The biaxial strain in the (0001) plane at which the mean nearest-neighbour distance of AlIn6Sb7 (R3) equals 2.759 Å, to within 0.003 Å, is found by calculations in VASP with PBE. Admissible settings: -3.6, -2.4, -1.2 and 0 %. No intermediate values can be computed.

At 0 %, the first run yields 2.810 Å.

The current result is too high. It is known that stretching a crystal usually moves its atoms apart. The search therefore moves to −2.4 %, which yields 2.774 Å.

From the last two runs, a straight line puts the target near −3.4 %. Taking the closest setting, −3.6 %, gives 2.757 Å.

The result lies within the tolerance, and the search stops here, after three runs.